Calculations with PET-OMat-S+D3(BJ) in UPET show at which shear strain between [100] and [001] the mean nearest-neighbour distance of GeO2 (rutile) comes to 1.8823 Å, within 0.0020 Å. We can compute results at 0, +2.25, +4.5 and +6.75 %, and at no other setting.

The search begins at +6.75 %, with a result of 1.8604 Å. The search started from an extreme setting. That run gave a value that was too low. All remaining settings therefore lie on one side. The next choice was +2.25 %, which gave 1.8819 Å. This meets the target of 1.8823 Å within the tolerance. The search ends after two runs.